Search among crystals of space group R3 for a given minimum optical phonon frequency

Candidates are drawn from 16 crystals of space group R3, and for each in turn the minimum optical phonon frequency is calculated with SevenNet-l3i5 in SevenNet. The aim is a value of 53.7 cm⁻¹, within 6.0 cm⁻¹.

Earlier calculations give the bulk modulus of every candidate, as set out in the following table.

```
candidate   bulk modulus (GPa)
MgZn3Cd2O6               109.6
YScAlBiO6                142.7
MgZnSn2O6                141.1
Sc2GaInS6                 71.2
Ge3Sn3As8                 26.1
ScHfTiCuO6               139.4
Li2SnTeO6                121.6
LuAl2GaO6                183.6
GaIn5N6                  132.2
AlGaIn2Se6                60.0
Co3IrSi3Ge               161.5
Co3RuSi3Ge               179.2
HfZn2GeO6                189.9
Sc2GaInSe6                35.5
Mg2TiGeO6                164.9
Mg2GeSnSe6                53.2
```

In earlier results for crystals of space group R3, those with a higher bulk modulus have mostly shown a higher minimum optical phonon frequency. The search makes use of this. Li2SnTeO6 is taken first. Its minimum optical phonon frequency is 179.3 cm⁻¹. The result exceeds the target. The next candidate is therefore Sc2GaInSe6, whose bulk modulus is lower at 35.5 GPa, and it yields 29.1 cm⁻¹. Drawing a straight line through the two latest results gives a bulk modulus of roughly 49.6 GPa. Mg2GeSnSe6, with 53.2 GPa, is nearest among those remaining and returns 55.3 cm⁻¹. This crystal meets the target within the tolerance and is the one sought, found after three runs.